### Which of the crystals of space group C2/m has the wanted volume per atom?

Task: among 12 crystals of space group C2/m, find one with a volume per atom of 12.23 Å³, within 0.70 Å³. Each candidate is calculated separately with PET-OMat-S+D3(BJ) in UPET.

Known in advance is the mean atomic mass of each candidate, as listed here:

```
candidate   mean atomic mass (u)
HfSn2S6                       68
InBiSe3                      112
As2Se3                        77
As2Te3                       107
ZrSnO4                        46
ScAl2Ga2N5                    31
ScAuBr4                       94
As2S3                         49
Sb2Se3                        96
AuBiCl4                       91
TiO2                          27
Rb4PdPtC4                     69
```

Earlier results for crystals of space group C2/m show that those with a higher mean atomic mass mostly have a larger volume per atom, and this guides the choice.

1. The first candidate is HfSn2S6, with a volume per atom of 22.37 Å³.
2. Since the result is too high, we pick a crystal with a lower mean atomic mass, namely TiO2 (27 u), and get 12.03 Å³.

That is within the tolerance, so this crystal is the answer, found after two runs.